## Which thickness of a film with (110) faces gives the electron affinity we want for CdSe (zinc blende)

This search looks for the thickness of a film with (110) faces at which the electron affinity of CdSe (zinc blende) hits 4.35 eV to within 0.03 eV, using PBE+D4 as implemented in CP2K 2026.2. Only 4.3, 6.5, 8.7 and 10.9 Å are available as settings for a run.

Our first setting is 10.9 Å. It gives 4.43 eV. Because the first run already used an extreme setting and its value was too high, the search can only move in one direction. We tried 6.5 Å next, which gives 4.13 eV. The target lies between the results at 6.5 Å and 10.9 Å, so the next run is at 8.7 Å, between the two. It gives 4.35 eV. That is within the tolerance, so the search ends here.

The table below collects every run mentioned so far, kept in the order it was carried out.

| thickness (Å) | electron affinity (eV) |
|---|---|
| 10.9 | 4.43 |
| 6.5 | 4.13 |
| 8.7 | 4.35 |